**Screening crystals that contain magnesium by Debye temperature**

The aim was to find which of 12 crystals that contain magnesium had a Debye temperature of 480.9 K, within 10.0 K. The Debye temperature was calculated for one candidate at a time with PBEsol in the unnamed code.

Values of mean nearest-neighbour distance for all candidates were available from earlier calculations and are tabulated below.

| candidate | structure | mean nearest-neighbour distance (Å) |
|---|---|---|
| MgCdSe2 | P3m1 | 2.591 |
| MgHfO3 | R-3 | 2.031 |
| MgSn3C4N8 | R-3m | 1.530 |
| MgSnO3 | R32 | 2.045 |
| Mg3ZnF8 | Immm | 1.998 |
| Ca2Mg4Te3S3 | C2/m | 2.704 |
| MgGeBi2 | I-42d | 2.775 |
| Y3Mg2Al | P-3m1 | 3.172 |
| NaMgF3 | Cmcm | 2.053 |
| Mg3CdSiSnO8 | R3m | 1.890 |
| MgCdGeSnO6 | R3 | 1.971 |
| MgGeN2 | I-42d | 1.926 |

For crystals that contain magnesium, earlier results indicated that the Debye temperature was mostly lower when the mean nearest-neighbour distance was larger. Candidates were picked on that basis.

The search began with MgGeN2, which gave 616.3 K. Since the value exceeded the target, MgCdSe2 was chosen for its larger mean nearest-neighbour distance of 2.591 Å. Its result was 200.4 K. Linear estimate of the mean nearest-neighbour distance at the target: about 2.142 Å. Nearest remaining candidate: NaMgF3 (2.053 Å). Result: 486.0 K. With this result inside the tolerance, the crystal was identified and no further candidates were examined. The search used three runs.